Goal: find the biaxial strain in the (110) plane at which the density of Ba2ZrTiO6 (P4mm) equals 6.086 g/cm³ to within 0.020 g/cm³. Method: PET-OMAD-S calculations in UPET. For this question, the set of allowed settings is fixed: -1.5, 0, +1.5 and +3 %.

At 0 %, the first run gives 6.211 g/cm³. The next run uses +3 % and gives 5.966 g/cm³. This choice follows from two facts: the value so far is too high, and stretching a crystal usually lowers its density. A linear estimate from the last two runs puts the target near +1.5 %. We use the closest available setting, +1.5 %. It gives 6.087 g/cm³. The result meets the target of 6.086 g/cm³ within the tolerance. The search stops here.